Calculations with PBE in SIESTA 5.4.2 are run on 9 crystals that contain gallium, one after the other, until one has a mean nearest-neighbour distance of 2.590 Å within 0.030 Å. Known values of the mean atomic mass for all candidates:

```
candidate	mean atomic mass (u)
Ru3GaC (Pm-3m)	77
Mg4GaRe (F-43m)	59
AlGaSbN (Pmm2)	58
AlGa2AsP2 (P3m1)	51
GaF3 (R-3c)	32
GaAgO2 (P3m1)	52
AlGaCu6 (Pmm2)	60
GaIn2N3 (Cc)	57
Ga4Bi3P (P-43m)	117
```

Earlier data on crystals that contain gallium show a trend. A higher mean atomic mass mostly comes with a larger mean nearest-neighbour distance.

We start with AlGa2AsP2, which gives 2.417 Å. The result falls short of the target. We move to AlGaCu6, with a higher mean atomic mass of 60 u, and get 2.598 Å. This crystal matches the target. No further candidates are needed.